# Al3Ga3Bi2Sb3As (Cm): reaching a target density by varying the pressure

For Al3Ga3Bi2Sb3As (Cm), the task is to find the pressure at which the density comes to 5.656 g/cm³, give or take 0.030 g/cm³. The runs were done with PET-MAD-S 1.6 in UPET. Keep in mind that we can only run the calculations at 0, 1.5, 3, 4.5 and 6 GPa, so the answer has to be one of those settings.

At 0 GPa, the starting point, the result is 5.492 g/cm³.

The current result is too low, and pressure raises the density. Putting those two together, the next setting to try was 3 GPa. It gave 5.795 g/cm³.

If the value changed linearly, the target would be reached near 1.6 GPa. So the next run is at 1.5 GPa, the nearest setting available, giving 5.650 g/cm³.

This result is within the tolerance, which ends the search.